## Which of the crystals that contain zinc meets a set minimum direct gap

This search looked for a minimum direct gap of 0.897 eV, within 0.070 eV, among 11 crystals that contain zinc. The minimum direct gap was computed candidate by candidate with WC in FLEUR. The crystal structures had been relaxed with r2SCAN before these calculations. The mean atomic mass of each candidate was already known and is listed below.

```
candidate     structure  mean atomic mass (u)
MgZnSe2             R3m                  61.9
MgZnO2               Cm                  30.4
Zn3BeS4           P-43m                  41.7
ZnCd3Se2S2         P3m1                  78.1
MgZnSe2           P-4m2                  61.9
MgZn3O4           P-4m2                  35.6
Zn5TeSe4          I-4m2                  77.0
MgZn3O4            R-3m                  35.6
ZnSe        zinc blende                  72.2
Mg5ZnO6          P4/mmm                  23.6
CaZn2O3           I-4m2                  36.5
```

Earlier results for crystals that contain zinc showed that those with a higher mean atomic mass mostly had a smaller minimum direct gap. This trend guided the choice of candidates. The first calculation, for Mg5ZnO6, returned 3.737 eV. Since the value exceeded the target, ZnCd3Se2S2 was chosen for its higher mean atomic mass of 78.1 u. Its result was 0.539 eV. Linear estimate of the mean atomic mass at the target: about 72.0 u. Nearest remaining candidate: ZnSe (72.2 u). Result: 1.134 eV. The last two results, joined by a straight line, pointed to a mean atomic mass of about 74.6 u. Among the remaining crystals, Zn5TeSe4 was closest at 77.0 u, giving 0.888 eV. This crystal met the target, so the search stopped here.